# Search among crystals of space group R-3m for a given minimum direct gap

Among 13 crystals of space group R-3m, we look for one with a minimum direct gap of 5.75 eV, to within 0.20 eV. Candidates are calculated one after another with HSEsol in VASP. The structures used here are those relaxed with r2SCAN. The candidates, with their known mean atomic mass:

\begin{tabular}{lr}
\hline
candidate & mean atomic mass (u) \\
\hline
TiSn3S8 & 55.0 \\
Zn2AlIn3O8 & 45.0 \\
TiRuBi2O6 & 66.3 \\
Sc3Zn2AlO8 & 30.0 \\
K3Cu3As2 & 57.2 \\
GaCuO2 & 41.3 \\
NaN3 & 16.3 \\
MgCN2 & 16.1 \\
TiSn3Se8 & 86.3 \\
MgCdSe2 & 73.7 \\
GaCuS2 & 49.3 \\
LiInO2 & 38.4 \\
Zn2AlGa3O8 & 35.4 \\
\hline
\end{tabular}

Among crystals of space group R-3m, a higher mean atomic mass has mostly gone with a smaller minimum direct gap in earlier results. The search uses this as a guide. The search begins with MgCdSe2, which gives 1.61 eV. To raise the result, Sc3Zn2AlO8 is taken next, with a lower mean atomic mass of 30.0 u. It gives 4.93 eV. A straight line through the last two results puts the target at a mean atomic mass of about 19.2 u. Of the remaining candidates, NaN3 comes nearest (16.3 u). It gives 5.74 eV. This is the crystal that was looked for. The search took three runs.